**Search over pressure for a target density of NaTaO3 (cubic perovskite)**

The aim is a density of 7.32 g/cm³ for NaTaO3 (cubic perovskite), within 0.02 g/cm³, and the pressure needed for it is determined by calculation (r2SCAN+D3(BJ)-ATM+SOC, the unnamed code). Calculations can be carried out only at the following settings: 0, 4, 8 and 16 GPa.

A first run was made at 4 GPa, giving 6.98 g/cm³.

Because pressure raises the density, a value that is too low indicates on which side the next setting should lie. The run is therefore made with 16 GPa. It gives 7.31 g/cm³. The result lies within the tolerance of the target, and no further runs are made. In total, two runs were required.